At which thickness of a film with (100) faces does the minimum direct gap of In3SbAsP (Imm2) come to 0.611 eV, within 0.030 eV? Calculations with revPBE+D3(BJ), run in GPAW, are used to find out. Before these calculations, the structures had been relaxed using r2SCAN. Runs can be carried out at 4.4, 6.5, 8.7 and 10.9 Å, and nowhere in between.

Starting at 4.4 Å, the result is 1.117 eV.

With the first result too high at an end of the range, only one side of the settings was left to try. Setting 6.5 Å came next and yielded 0.747 eV.

Continuing in the same direction, the next run at 8.7 Å gives 0.736 eV.

This moved towards the target but fell short. A run further on, at 10.9 Å, gives 0.602 eV.

This meets the target within the tolerance, so the search is complete after four runs.